Using PBEsol in VASP, we look for the biaxial strain in the (0001) plane that brings the strain normal to the plane of GaBP2 (P3m1) to 0.45 %, within 0.06 %. Keep in mind, though, that runs are possible at -2, -1, +1 and +2 % and nowhere in between.

First we try +1 %. That gives −0.26 %. The value so far is too low, and since a crystal that is stretched in a plane usually gets thinner across it, the next setting to try is −1 %, which gives 0.27 %. From the last two runs, a straight line suggests about −1.7 %. So −2 % is next, being the nearest we have, and it comes out at 0.57 %. Neither neighbouring setting does the job. The result for −2 % and the one for −1 % bracket the target of 0.45 %, but both are outside the tolerance, so the search stops without a match. The nearer one is −2 %, at 0.57 %, and interpolating linearly between them puts the target at about −1.6 %.